### Which of the crystals that contain aluminium meets the Young's modulus requirement

Out of 15 crystals that contain aluminium, one with a Young's modulus of 165 GPa is wanted, within 8 GPa. The Young's modulus of each candidate is calculated separately, with SevenNet-0 in SevenNet 0.13.0.

From earlier calculations, the formation energy is already known for each candidate. The values are as follows.

```
candidate,formation energy (eV/atom)
Al4GaB3As8 (Cm),-0.116
MgAl2Ga2CdO8 (Imm2),-2.312
Mn2Al2SiGe (P4mm),-0.294
ScAlIn2O6 (R3),-2.398
Sc3Al2InN6 (Cm),-1.275
Zn2Al3InO8 (R-3m),-2.329
AlCuO2 (R3m),-1.676
ZrHf2Ti3Al2Ni (Pm),-0.313
Al3BAs2P2 (Pm),-0.331
Zr2HfTi3Al2Ni (Amm2),-0.302
Al2In2SbAs3 (R3m),-0.283
Al5Ga3SbP7 (Cm),-0.491
AlInCdO4 (Imma),-1.939
BaAlBO3F2 (P-62c),-3.207
ZrHfAl4C5 (R3m),-0.440
```

Since earlier results for crystals that contain aluminium mostly pair a higher formation energy with a lower Young's modulus, the formation energy of each candidate serves as a guide to its Young's modulus.

1. We start with Mn2Al2SiGe, which gives 64 GPa.
2. That is too low. A candidate with a lower formation energy is needed, so AlCuO2 (-1.676 eV/atom) comes next and gives 99 GPa.
3. The result is below the target. We therefore move to a crystal with a lower formation energy, namely ScAlIn2O6 (-2.398 eV/atom), which gives 184 GPa.
4. A linear estimate from the last two results places the target near a formation energy of -2.237 eV/atom. The closest remaining candidate is MgAl2Ga2CdO8 (-2.312 eV/atom), which gives 164 GPa.

The result lies within the tolerance, which makes this the crystal the search set out to find.